This section finds the biaxial strain in the (0001) plane at which the density of GeSb2Te4 (R3m) comes to 6.338 g/cm³, within 0.010 g/cm³, using calculations with rev-vdW-DF2 in VASP 6.6.1. Calculations are available only at -2, -1, 0, +1 and +2 %.

The first run, at 0 %, gives 6.188 g/cm³.

The value found up to this point is too low. Stretching a crystal usually lowers its density, so the search moves to -2 %, where the result is 6.335 g/cm³. The target is reached within the tolerance, and the search finishes here.